Adjusting pressure to reach a set volume per atom for Ga3InSb4 (Amm2)

Objective: a volume per atom of 29.339 Å³ ± 0.100 Å³ for Ga3InSb4 (Amm2), reached by adjusting the pressure. Method: r2SCAN, run in the unnamed plane-wave code. The available settings are limited to 0, 1, 2 and 4 GPa, and no runs are possible in between.

Starting at 0 GPa, the result is 30.434 Å³.

The result so far is too high, and pressure lowers the volume per atom. On that basis the search continues with 1 GPa, which returns 29.831 Å³.

The last two runs, joined by a straight line, point to roughly 1.8 GPa. Run at 2 GPa: 29.317 Å³.

This agrees with the target within tolerance, which ends the search.